### Hunting for a particular density among crystals of space group P3m1

Among 11 crystals of space group P3m1, is there one whose density comes to 7.309 g/cm³, within 0.100 g/cm³? The density of each candidate is worked out in turn, using PBE+D3(BJ) in VASP 6.6.1. The mean atomic mass of each candidate is already known, and is listed below.

```
candidate    mean atomic mass (u)
Mg2Cd2TeS3                  62.15
NbW3Te2Se6                 114.45
PbI2                       153.67
ReMo2S6                     63.39
BiPTe2                     123.79
ReMo3Se3S5                  72.61
Al2Ag2Se3S                  67.33
In8Te3Se3S2                100.15
AgAuBr2                    116.16
WMo3TeSe7                   96.01
ZrTi2Se3S3                  57.78
```

Previous results for crystals of space group P3m1 suggest a useful rule: where the mean atomic mass is higher, the density is mostly higher too. The search makes use of this.

Beginning with Mg2Cd2TeS3, we obtain a density of 3.997 g/cm³. That is too low, so the next candidate should have a higher mean atomic mass: BiPTe2, with 123.79 u. It gives 7.374 g/cm³. With that result, the search has found its crystal, after two runs.